**Selection of a crystal by mean nearest-neighbour distance from crystals of space group R3m**

Target: a mean nearest-neighbour distance of 2.824 Å, within 0.020 Å, among 13 crystals of space group R3m. Each candidate is calculated in turn with SevenNet-l3i5 in SevenNet. The table lists the known mean atomic mass of every candidate.

| candidate | mean atomic mass (u) |
|---|---|
| Al2Cu2Rh | 57 |
| AlNiIrRu | 95 |
| CdHg3Te4 | 153 |
| YTaCu8Ag2 | 83 |
| Ge2SnPb | 118 |
| Tl3AsSe3 | 132 |
| Al5SbAs3P | 51 |
| BaSrNCl | 69 |
| Al2GaInAs2P2 | 56 |
| Cs2TiI3Br3 | 104 |
| GeTe | 100 |
| SnPbSeS | 109 |
| Al2CoCu2 | 48 |

Earlier results for crystals of space group R3m show that those with a higher mean atomic mass mostly have a larger mean nearest-neighbour distance, which guides the choice. Al2CoCu2 comes first and gives 2.530 Å. The value is below the target. A candidate with a higher mean atomic mass, GeTe at 100 u, gives 2.837 Å. GeTe gives 2.837 Å and so meets the target, after two runs.